## Finding the biaxial strain in the (11-20) plane that gives Ge4SnTe4S (R3m) a chosen minimum direct gap

At which biaxial strain in the (11-20) plane does the minimum direct gap of Ge4SnTe4S (R3m) reach 0.584 eV, within 0.008 eV? Calculations with rev-vdW-DF2 in VASP answer this. Calculations are available only at -1.5, -0.75, 0, +0.75 and +1.5 %.

The first run, at 0 %, gives 0.606 eV. A second run is needed to find the direction, as the value is too high. At −1.5 % it gives 0.528 eV. By a straight line through the last two points the target lies at about −0.42 %. The run at −0.75 %, nearest to it, gives 0.567 eV. The target of 0.584 eV falls between the results for the adjacent settings −0.75 % and 0 %, and neither is within the tolerance. Interpolation gives about −0.42 %. Of the settings available, −0.75 % is closest, with 0.567 eV.